**Selecting from crystals that contain palladium by mean nearest-neighbour distance**

The task is to find, among 13 crystals that contain palladium, a crystal whose mean nearest-neighbour distance is 2.1711 Å, with a tolerance of 0.0200 Å. Each candidate is calculated in turn using r2SCAN+rVV10 in the unnamed plane-wave code. The table below gives the mean atomic mass of each candidate, which is known in advance.

```
candidate,structure,mean atomic mass (u)
Ni2Pd4Si3,Amm2,69.70
K2PdCl4,P4/mmm,46.63
NiCu7Ag2Pd2,Pmm2,77.67
HfPdSe4,P2/m,100.13
Pd3PtSi3Ge,Pm,83.90
Ni6Cu2PdSn3,P-3m1,78.48
AuPd,P4/mmm,151.69
CuPd2Sn,Pmmm,98.77
Co3PdSi4,R3,49.44
SrPdS2O,Cmcm,54.83
PdSiS3,C2/m,46.14
Li3Pd,Cu3Au type,31.81
PdN2O6,P2_1/c,25.60
```

For crystals that contain palladium, previous results indicate that the mean nearest-neighbour distance is mostly larger where the mean atomic mass is higher. The search makes use of this when choosing the next crystal.

Starting with Ni6Cu2PdSn3, we obtain a mean nearest-neighbour distance of 2.5205 Å.

As the result lies above the target, the next choice is K2PdCl4, with a lower mean atomic mass of 46.63 u. It gives 2.5654 Å.

With K2PdCl4 the value moved in the wrong direction, which shows that mean atomic mass does not decide everything. The search continues. Since the value exceeds the target, the next candidate should have a lower mean atomic mass. This is PdN2O6, at 25.60 u, which yields 1.3280 Å.

The last two results, taken on a straight line, point to a mean atomic mass of about 39.93 u. We therefore take PdSiS3, whose mean atomic mass of 46.14 u is nearest, and obtain 2.1787 Å.

This is the crystal that was sought, so the search stops after four runs.